I want to know at which strain along [100] under uniaxial stress the mean nearest-neighbour distance of GaIn3As3P (Pmm2) reaches 2.5454 Å, within 0.0006 Å. I answer this with PBEsol calculations in VASP 6.6.1. The available runs cover -1.5, -0.75, 0, +0.75 and +1.5 % and nothing in between.

My first calculation is at -0.75 %. It gives 2.5419 Å.
With the value too low, I used what is known from physics: stretching a crystal usually moves its atoms apart. That pointed me to +0.75 %, and the run gave 2.5473 Å.
The linear estimate from the last two points is +0.22 %. I take 0 % as the nearest available setting. It gives 2.5452 Å.
That is within the tolerance, so I ended the search here after three runs.